# The biaxial strain in the (0001) plane at which Hf3TiAl2C2 (P-3m1) reaches a chosen volume per atom

I looked for the biaxial strain in the (0001) plane at which Hf3TiAl2C2 (P-3m1) has a volume per atom of 15.95 Å³, allowing 0.04 Å³ either way, using r2SCAN in VASP. Only the settings -0.75, 0, +0.75 and +1.5 % can be run, and no values in between.

A first run at -0.75 % gave a value of 15.69 Å³.

With the result too low, I relied on the fact that stretching a crystal usually gives it more volume. That points towards 0 %, which gave 15.87 Å³.

The last step went the right way but not far enough, so I went further, to +0.75 %. It gave 16.05 Å³.

Neither 0 % nor +0.75 % gives a result within the tolerance, although these two settings are neighbours and their results lie on either side of 15.95 Å³. Of the two, 0 % comes closest with 15.87 Å³. Interpolating linearly between them would put 15.95 Å³ at about +0.33 %.